This search looks among 14 crystals that contain selenium for a mean nearest-neighbour distance of 2.646 Å within 0.020 Å. Candidates are taken one by one, and each is calculated with PET-OMat-S in UPET.

The following table lists the candidates together with their known mean atomic mass.

| candidate | structure | mean atomic mass (u) |
|---|---|---|
| NaBiSeS | R3m | 86 |
| Cd4Se3S | R3m | 90 |
| AlGaSe3 | Cc | 67 |
| Pb4TeSe2S | Pmmm | 143 |
| In2SeS4 | I4/m | 62 |
| CuAgAs2Se2 | Pmn2_1 | 80 |
| Cu2AuAsSe2S2 | Cmm2 | 78 |
| SnSeS | Cm | 77 |
| ZnAu2SnSe4 | I-42m | 112 |
| ZnHgSeS | P4/mmm | 94 |
| NbAlSe2O2 | Cmmm | 52 |
| Zn3Cd3TeSe3S2 | P31m | 80 |
| Cd2Sn2TeSe3 | Pmmm | 103 |
| Mg4SnSe3S2 | R-3m | 52 |

Among crystals that contain selenium, a higher mean atomic mass has mostly gone with a larger mean nearest-neighbour distance in earlier results. This guides which candidate to try next.

The first candidate is Pb4TeSe2S, and its mean nearest-neighbour distance comes out as 3.075 Å. Since the result is above the target, the next candidate should have a lower mean atomic mass. We choose Cd2Sn2TeSe3 (103 u), which gives 2.952 Å. Because the last result is too high, the next choice is SnSeS, a crystal with a lower mean atomic mass (77 u). It gives 2.653 Å. This crystal therefore meets the target of 2.646 Å, and the search is complete.